The aim here is to find the biaxial strain in the (001) plane at which WMoSe2S2 (Pm) has an effective hole mass of 0.81 mₑ, within 0.02 mₑ, using revPBE calculations in PySCF 2.15.1. Before these calculations, all structures had been relaxed with PBE+D3(BJ). The permitted settings are fixed at -4.5, -3, -1.5 and 0 %, and no other values can be requested.

We start at 0 %, which gives 0.73 mₑ. With the first run at the limit of the range giving too low a value, the remaining settings all lie on one side of it. Of these, -3 % is taken next. The result is 0.92 mₑ. A straight line through the last two runs reaches the target at about -1.3 %. The nearest available setting is -1.5 %, which gives 0.81 mₑ. The run at -1.5 % gives 0.81 mₑ, which is close enough to 0.81 mₑ. In total, three runs were needed.

A complete list of the runs, in chronological order, is given below.

```
strain (%)	hole mass (mₑ)
0	0.73
-3	0.92
-1.5	0.81
```